# Density of BaTiO3 (cubic perovskite) as a function of biaxial strain in the (001) plane

This memo describes a search for the biaxial strain in the (001) plane at which BaTiO3 (cubic perovskite) has a density of 6.11 g/cm³, with a tolerance of 0.02 g/cm³. The calculations use r2SCAN in VASP. Only the following settings can be evaluated: -1.2, 0, +1.2 and +2.4 %.

The first run, at 0 %, gives 6.06 g/cm³. At this stage the result is too low. It is known that stretching a crystal usually lowers its density. The search therefore moves to -1.2 %, where the value is 6.15 g/cm³. Although the results for -1.2 % and 0 % enclose the target of 6.11 g/cm³, neither lies within the tolerance, and no setting between them is available. The closest result is 6.15 g/cm³, obtained with -1.2 %. A linear estimate puts the required setting at about -0.7 %.